Identifying, among crystals that contain lanthanum, a crystal with a specified maximum zone-centre phonon frequency without LO shift

To find a crystal with a maximum zone-centre phonon frequency without LO shift of 323.11 cm⁻¹, within 20.00 cm⁻¹, among 16 crystals that contain lanthanum, the candidates are calculated successively with PET-OMat-S in UPET.

The table below gives the mean atomic mass of every candidate, which is known in advance.

| candidate | structure | mean atomic mass (u) |
|---|---|---|
| CsLaSi4 | Pmmm | 64 |
| LaAl2Co | Cmmm | 63 |
| LaPrAl2Si2 | Imm2 | 65 |
| La2AlTlO6 | P4/mmm | 61 |
| CaLaTlMoO6 | F-43m | 58 |
| La2BeSb2S | P-6m2 | 94 |
| LaTaP2Cl2 | R-3m | 75 |
| LaAl2BiO6 | R3 | 50 |
| LaAl2BiO6 | R32 | 50 |
| LaFeBi2O6 | R3 | 71 |
| LaAl2As2 | P-3m1 | 69 |
| LaVBN | P4/nmm | 54 |
| LaYRu6Sn4 | P6/mmm | 109 |
| La2TiAlSe6 | Fm-3m | 83 |
| LaRh5 | P6/mmm | 109 |
| La2ZnSiO6 | P4/mmm | 47 |

Previous results for crystals that contain lanthanum indicate that the maximum zone-centre phonon frequency without LO shift is mostly lower where the mean atomic mass is higher. This relation informs the selection. The first candidate is LaAl2BiO6 (R3), for which the maximum zone-centre phonon frequency without LO shift comes out as 714.42 cm⁻¹. The result lies above the target. A candidate with a higher mean atomic mass is therefore selected, namely La2TiAlSe6, at 83 u, and its calculation yields 317.37 cm⁻¹. This crystal thus satisfies the criterion, and the search ends here.